Search for a prescribed band gap among crystals that contain aluminium

This search identifies, among 12 crystals that contain aluminium, a crystal whose band gap equals 3.389 eV within 0.200 eV, calculating one candidate at a time (PBEsol, Quantum ESPRESSO). The calculations use structures previously relaxed with PBE. Each candidate's mean atomic mass is available beforehand:

```json
[
  {"candidate": "Al4Fe2CoNi (P4/mmm)", "mean atomic mass (u)": 42.16},
  {"candidate": "AlInAs2 (R3m)", "mean atomic mass (u)": 72.91},
  {"candidate": "AlIn2SbAs2 (I-4m2)", "mean atomic mass (u)": 88.04},
  {"candidate": "NbAl4Mo (F222)", "mean atomic mass (u)": 49.46},
  {"candidate": "YSc2AlO6 (R3)", "mean atomic mass (u)": 30.18},
  {"candidate": "MgHfAl2O6 (Imm2)", "mean atomic mass (u)": 35.28},
  {"candidate": "Al2Ga3P5 (R3m)", "mean atomic mass (u)": 41.80},
  {"candidate": "Sc3Al4InN8 (R-3m)", "mean atomic mass (u)": 29.35},
  {"candidate": "AlGaCu2O4 (P2/m)", "mean atomic mass (u)": 35.97},
  {"candidate": "Al2GaInN4 (P-4m2)", "mean atomic mass (u)": 36.82},
  {"candidate": "AlCo2Cu2 (I4/mmm)", "mean atomic mass (u)": 54.39},
  {"candidate": "Sr5Al9 (R-3m)", "mean atomic mass (u)": 48.64}
]
```

Earlier results show that crystals that contain aluminium with a higher mean atomic mass mostly have a smaller band gap. The selection follows this trend.

For YSc2AlO6, the first candidate, the band gap is 4.328 eV. The value is too high. Al4Fe2CoNi, with a higher mean atomic mass (42.16 u), gives 0.000 eV. The linear estimate is a mean atomic mass of about 32.78 u. MgHfAl2O6, whose mean atomic mass is 35.28 u, comes nearest and gives 3.921 eV. Joining the last two results by a straight line gives a mean atomic mass of about 36.21 u for the target. AlGaCu2O4, with 35.97 u, is nearest and gives 1.235 eV. The search ends without a match. The results so far and the guiding rule place the wanted mean atomic mass between 35.28 u and 35.97 u, but no untried candidate falls in this interval. The closest result is that of MgHfAl2O6, at 3.921 eV.